Among 10 yttrium vacancies, we look for one whose defect formation energy comes to 1.5 eV, allowing 0.3 eV either way. We calculate the defect formation energy with PBE in GPAW, one crystal at a time. Earlier calculations give us the outward shift of the neighbours of every candidate. These values are collected in the following table.

\begin{tabular}{lrrr}
\hline
candidate & crystal structure & defect & mean outward shift of neighbours (Å) \\
\hline
LiYGa4 & P-6m2 & Y vacancy, cell of 35 atoms & -0.119 \\
Y2Te2S & – & Y vacancy, sheet, cell of 34 atoms & -0.090 \\
YGa2 & P6/mmm & Y vacancy, cell of 23 atoms & 0.002 \\
Y2C2IBr & – & Y vacancy (site 1 of 2), sheet, cell of 23 atoms & 0.102 \\
YGa5Co & P4/mmm & Y vacancy, cell of 27 atoms & -0.129 \\
YB4 & P4/mbm & Y vacancy, cell of 39 atoms & 0.002 \\
Y10Si3Ge3 & P-62m & Y vacancy (next to 3 Ge), cell of 31 atoms & 0.101 \\
YTaO4 & P2/c & Y vacancy, cell of 23 atoms & 0.161 \\
Y2SeO2 & P-3m1 & Y vacancy, cell of 29 atoms & 0.280 \\
YAl2InN4 & P-42m & Y vacancy, cell of 31 atoms & 0.086 \\
\hline
\end{tabular}

When we choose among the candidates, a pattern from earlier results helps. In yttrium vacancies, those with a larger outward shift of the neighbours mostly also have a higher defect formation energy.

The first candidate is the Y vacancy in Y2SeO2. Its defect formation energy comes out as 10.0 eV.

Since the value exceeds the target, the next candidate should have a smaller outward shift of the neighbours. The calculation for the Y vacancy in YGa2, whose outward shift of the neighbours is 0.002 Å, gives 1.7 eV.

Because this result is within the tolerance, this crystal is the one we were looking for.